Calculations with PW91 in VASP 6.6.1 were used to find the biaxial strain in the (001) plane that brought the in-plane stress of SiGe3Sn4 (Cm) to −1.487 GPa, within 0.300 GPa. Only the settings -3, -1.5, +1.5 and +3 % were available for runs.

Started at +1.5 %. Result: 1.281 GPa. Result too high. Because more stretching needs more tensile stress, the search moved to −3 %, which returned −2.987 GPa. The last two results, joined by a straight line, put the target near −1.4 %. The next run was at −1.5 %, the closest available, and gave −1.432 GPa. That met the target within the tolerance. The search was closed after three runs.